Task: find which of 10 point defects in crystals that contain tin had a defect formation energy of 2.272 eV, within 0.090 eV. The defect formation energy was calculated with PBEsol in GPAW, one candidate at a time. Values of maximum shift of a host atom from earlier calculations, one per candidate:

```
candidate   crystal structure                                                       defect  max. shift of a host atom (Å)
Si5Sn2C                  Cmm2                                 Sn vacancy, cell of 31 atoms                            0.6
Ge5Sn                    P3m1                   Ge vacancy (site 3 of 5), cell of 23 atoms                            1.1
Sn2Pb2SeS3                 Cm                           S-on-Se antisite, cell of 32 atoms                            0.1
SiSn3C4                 P-43m                             H interstitial, cell of 33 atoms                            0.2
Si5Sn3                  P-43m         Si vacancy (next to 1 Si and 3 Sn), cell of 31 atoms                            0.3
Si2Ge3Sn                I-4m2                          Ge-on-Si antisite, cell of 30 atoms                            0.0
Ge5Sn3                  P-43m  Sn-on-Ge antisite (next to 1 Ge and 3 Sn), cell of 32 atoms                            0.1
Ge3Sn3N8                 Imm2                    N vacancy (site 3 of 4), cell of 27 atoms                            0.2
Si5Ge6Sn                   Cm                   Ge vacancy (site 4 of 6), cell of 35 atoms                            2.1
GeSn2C                    R3m                                 Ge vacancy, cell of 27 atoms                            0.5
```

Previous results for point defects in crystals that contain tin had shown that the defect formation energy was mostly higher where the maximum shift of a host atom was larger. This was used to pick candidates.

1. The search began with the Sn-on-Ge antisite in Ge5Sn3. Result: 0.020 eV.
2. Since the value was too low, the next candidate needed a larger maximum shift of a host atom. The Ge vacancy in Ge5Sn, at 1.1 Å, was run and gave 2.234 eV.

Its result lay within the tolerance, so this was the crystal looked for. The search ended after two runs.